**Matching a target density among crystals of space group P6/mmm**

This brief searches 13 crystals of space group P6/mmm for one whose density is 12.0 g/cm³, to within 0.6 g/cm³. Each candidate is calculated in turn with LDA, using the unnamed code. The table below lists the mean atomic mass of each candidate, which is already known.

| candidate | mean atomic mass (u) |
|---|---|
| Cu | 63.55 |
| B | 10.81 |
| Zr | 91.22 |
| NaHg2 | 141.39 |
| Sc | 44.96 |
| Bi | 208.98 |
| Ta | 180.95 |
| Pt | 195.08 |
| Ag | 107.87 |
| Ca | 40.08 |
| YHg2 | 163.36 |
| Ti | 47.87 |
| Mo | 95.95 |

Earlier results for crystals of space group P6/mmm show that those with a higher mean atomic mass mostly have a higher density. This guides the choice of candidates.

Calculating Pt first gives a density of 21.4 g/cm³. This is too high, so a crystal with a lower mean atomic mass is tried next: Zr, whose mean atomic mass is 91.22 u. It gives 7.0 g/cm³. Next comes NaHg2, whose mean atomic mass of 141.39 u is closest to the linear estimate of 127.28 u. Its result is 10.7 g/cm³. A linear estimate from the last two results places the target near a mean atomic mass of 159.02 u. The closest remaining candidate is YHg2 (163.36 u), which yields 12.2 g/cm³. That matches the target of 12.0 g/cm³, so this is the crystal that was sought.